**Looking among crystals of space group P-6m2 that contain nickel for one with the wanted formation energy**

We want to find, among 13 crystals of space group P-6m2 that contain nickel, one with a formation energy of -0.18 eV/atom, give or take 0.03 eV/atom. I calculate the formation energy with PBE in VASP for one candidate after the other. For every candidate the mean atomic mass is already available, as shown in the following table.

| candidate | mean atomic mass (u) |
|---|---|
| FeNi2Pt | 92.1 |
| NiRu5 | 94.0 |
| Al6NiRu | 40.2 |
| CdNi2Au2Ge | 116.1 |
| NiMo5 | 89.7 |
| NiRh5 | 95.5 |
| CdNi2Ag2Ge | 86.4 |
| Al2Ga2Ni7 | 54.9 |
| Nb4Mn5Ni3 | 68.5 |
| Ni3CuBi2 | 109.6 |
| In2NiCu2Pd | 87.0 |
| CdNi2Cu2Ge | 71.6 |
| TiNi6SiGe5 | 60.9 |

The choice was guided by earlier results for crystals of space group P-6m2 that contain nickel, where those with a higher mean atomic mass mostly had a higher formation energy.

I started with CdNi2Cu2Ge, which gave 0.01 eV/atom. The result lies above the target. The next candidate was Al2Ga2Ni7, with a lower mean atomic mass of 54.9 u, and it gave -0.37 eV/atom. A linear estimate from the last two results points to a mean atomic mass of about 63.2 u. I took TiNi6SiGe5, the nearest of those left with 60.9 u, and got -0.37 eV/atom. Too low, so the search moved to a higher mean atomic mass. The next candidate, Nb4Mn5Ni3 with 68.5 u, gave -0.16 eV/atom. With -0.16 eV/atom, Nb4Mn5Ni3 meets the target of -0.18 eV/atom. In all, this took four runs.